# Matching a desired minimum direct gap within a set of crystals that contain sodium

This search goes through 13 crystals that contain sodium to find one with a minimum direct gap of 5.16 eV within 0.20 eV. The calculations use rSCAN in GPAW 26.7.0, one crystal at a time. Earlier calculations provide the volume per atom for every candidate, as summarised below.

| candidate | volume per atom (Å³) |
|---|---|
| NaInSe2 (R-3m) | 24.02 |
| Na2O (antifluorite) | 13.89 |
| NaLi7O4 (P-43m) | 8.95 |
| NaI (rock salt) | 33.80 |
| Na3Sb (P6_3/mmc) | 29.43 |
| Na2O (Pn-3m) | 20.84 |
| NaAgBrCl (R3m) | 23.39 |
| NaF (rock salt) | 12.14 |
| NaCl (rock salt) | 21.88 |
| KNa2Sb (Heusler) | 28.76 |
| NaBr (rock salt) | 26.26 |
| Na2Te (antifluorite) | 32.37 |
| NaH (rock salt) | 13.78 |

Among crystals that contain sodium, a larger volume per atom has mostly gone together with a smaller minimum direct gap in earlier results. The search uses this as a guide.

The first candidate is Na2O (Pn-3m), and its minimum direct gap comes out as 1.01 eV.

To bring the value up, we go to a smaller volume per atom. The candidate NaLi7O4, at 8.95 Å³, gives 5.18 eV.

This is the crystal that was looked for, so the search ends here.